The aim of this search is to find the biaxial strain in the (001) plane at which the minimum direct gap of ZrGeO4 (I4_1/a) reaches 4.293 eV, within 0.030 eV. Each run is an LDA calculation in Quantum ESPRESSO. Before these calculations, the structures had been relaxed with a different method, HSE06. The set of settings for which runs can be carried out is fixed to -1.5, -0.75, 0, +0.75 and +1.5 %.

The first run, at 0 %, gives 4.052 eV. The value so far is too low, but one run gives no direction. A second run at −1.5 % gives 4.302 eV. This result is within the tolerance, so the search ends here. If the results are interpolated, the setting for exactly 4.293 eV comes out at about −1.446 %.